# Notes on biaxial strain in the (001) plane and the target density of NaMgSb (P4/nmm)

Target: a density of 3.42 g/cm³ for NaMgSb (P4/nmm), within 0.01 g/cm³. To get there, the biaxial strain in the (001) plane is changed and each run is calculated in SevenNet 0.13.0 with SevenNet-l3i5. Calculations are limited to -3.6, -2.4, -1.2 and 0 %.

Run 1, at 0 %, yields 3.36 g/cm³.

Current value too low. As stretching a crystal usually lowers its density, -1.2 % is the setting to try now. It gives 3.42 g/cm³.

Close enough to 3.42 g/cm³. Stopped after two runs.